To establish the strain along [0001] under uniaxial stress that gives Co6NiPt (P-6m2) a volume per atom of 11.419 Å³, within 0.007 Å³, a series of EAM calculations is run in LAMMPS. Calculations are available only at -1.6, -0.8, 0, +0.8 and +1.6 %.

The first run, at 0 %, gives 11.351 Å³.
Because stretching a crystal usually gives it more volume, a value that is too low points to +1.6 % as the next setting. This run gives 11.424 Å³.
This lies within the tolerance, and no further runs are required.